### Finding the pressure that gives TiTaCN (R3m) a chosen lattice parameter c

We want the pressure that brings the lattice parameter c of TiTaCN (R3m) to 14.951 Å, to within 0.005 Å. Calculations with LDA in VASP are used to find it. In this workflow the setting can take the values 0, 2, 4 and 6 GPa and nothing in between.

We start at 4 GPa and obtain 14.919 Å.

The next run uses 2 GPa. It was chosen because the value so far is too low and because pressure usually shortens the lattice parameters. The result is 14.951 Å. With that, the target is reached within the tolerance and the workflow stops.